At which biaxial strain in the (0001) plane does the mean nearest-neighbour distance of ZrHfAl4C5 (R3m) come to 2.072 Å, within 0.002 Å? I settle this with PBEsol calculations in CP2K 2026.2. The set of settings I can compute is fixed to -3, -2, -1 and 0 %, and no other setting can be checked.

I start at 0 %. The result is 2.085 Å. The last run left the value too high. Given that stretching a crystal usually moves its atoms apart, the next setting should be -1 %. With it I get 2.073 Å. With this the target is met, and I close the search after two runs.